Using PBEsol in Quantum ESPRESSO 7.5, we look for the thickness of a film with (11-20) faces that brings the electron affinity of CdZnS2 (P3m1) to 3.919 eV, within 0.020 eV. The runs are restricted to 3.9, 5.9, 7.9 and 9.8 Å. No other settings can be used.

At 7.9 Å, the first value obtained is 4.078 eV. Too high, then, and with one run there is no telling which direction helps. A run at 3.9 Å follows and yields 3.650 eV. The target lies between the results at 3.9 Å and 7.9 Å, so the next run is at 5.9 Å, in between. It gives 3.931 eV. That is within the tolerance, and the search is complete.

For reference, all runs are set out here in chronological order.

\begin{tabular}{lr}
\hline
thickness (Å) & electron affinity (eV) \\
\hline
7.9 & 4.078 \\
3.9 & 3.650 \\
5.9 & 3.931 \\
\hline
\end{tabular}